The question is at which share of Si replaced by Sn the lattice parameter a of Si3Ge (R3m) reaches 4.3892 Å, within 0.0300 Å. I approached it with PBEsol calculations in the unnamed code. Runs are possible at 0, 16.7, 50, 83.3 and 100 % and at no other settings.

At 100 %, the calculation gives 4.4800 Å.
An extreme setting was used first, and the value it produced is too high. The remaining options are all on one side, so the next run is at 50 %, with the result 4.1849 Å.
Linearly, the target would be reached at about 85 %. The nearest setting available is 83.3 %, and it yields 4.3800 Å.
The result is within the tolerance, which ends the search after three runs.